## A band gap to order: choosing from crystals that contain nitrogen

Using SCAN in VASP 6.6.1, I searched 10 crystals that contain nitrogen for a band gap of 0.29 eV, within 0.05 eV, one calculation at a time. All structures were first relaxed with PBEsol, and the calculations start from those.

The table gives the mean atomic mass of each candidate, which I knew beforehand:

\begin{tabular}{lrr}
\hline
candidate & structure & mean atomic mass (u) \\
\hline
Y2ScAlN4 & C2/m & 38.22 \\
InAlN2 & R3m & 42.45 \\
Ga3AsN2 & Imm2 & 52.02 \\
ScAlInN3 & P3m1 & 38.13 \\
In2BAsN2 & Imm2 & 57.23 \\
YSc2AlN4 & Pmmm & 32.73 \\
Ba3FeN3 & P6\_3/m & 72.84 \\
Mn2NCl & P-4m2 & 39.83 \\
AlGa2SbN4 & P-42m & 43.03 \\
YScN2 & Fd-3m & 40.47 \\
\hline
\end{tabular}

Earlier results for crystals that contain nitrogen show that those with a higher mean atomic mass mostly have a smaller band gap, and I used this to guide my choice.

First up is Ga3AsN2, with a band gap of 0.00 eV. The result is below the target, so I picked AlGa2SbN4, whose mean atomic mass is lower at 43.03 u. It gives 0.00 eV. That is too low, so next comes a crystal with a lower mean atomic mass: Y2ScAlN4, with 38.22 u. It gives 0.68 eV. A straight line through the last two results puts the target at a mean atomic mass of about 40.98 u. Of the remaining candidates, YScN2 comes nearest (40.47 u), and it gives 0.34 eV. With this, the search is over: this crystal is the one I was after.